The strain normal to the plane of CoNiSiGe (P2_1) should come to -1.5 %, within 0.3 %. I search over the biaxial strain in the (010) plane, with MACE-MPA-0 in MACE. I can only run the calculation at -3, -1.5, +1.5 and +3 %.

Starting point -3 %. Result: 3.8 %. I need to correct a value that is too high. Given that a crystal that is stretched in a plane usually gets thinner across it, the setting to try is +1.5 %. It yields -1.4 %. That meets the target of -1.5 %, and I end the search.